# Matching a set minimum direct gap across crystals of four elements

The search covers 9 crystals of four elements. Its aim is a minimum direct gap of 2.19 eV, within 0.08 eV. Each step is one calculation with PBE in ABINIT. Each candidate has a formation energy from earlier calculations. These values are collected in the table.

| candidate | structure | formation energy (eV/atom) |
|---|---|---|
| AlGa2In2P5 | R3m | -0.36 |
| Li2ZrWO6 | R3 | -2.54 |
| Li2WSnO6 | R3 | -1.98 |
| ZrTiPb2O6 | Fm-3m | -2.33 |
| Rb3K3Au2O2 | P-4m2 | -0.70 |
| Sr2HfTiO6 | Fm-3m | -3.22 |
| Y2AlBN4 | Cm | -1.04 |
| ScGaIn2N4 | Cm | -0.44 |
| NaZr2BiO6 | P4mm | -2.50 |

Among crystals of four elements, a higher formation energy mostly goes with a smaller minimum direct gap. This rule comes from earlier results. It is used to pick the next candidate.

For Li2ZrWO6, the first candidate, the minimum direct gap is 3.24 eV. This is above the target. The next candidate should have a higher formation energy. The choice is Li2WSnO6 (-1.98 eV/atom), which gives 2.87 eV. The last two results, joined by a straight line, suggest a formation energy of about -0.95 eV/atom. Among those left, Y2AlBN4 (-1.04 eV/atom) is closest, and it gives 2.21 eV. This result meets the target of 2.19 eV. The search ends with this crystal.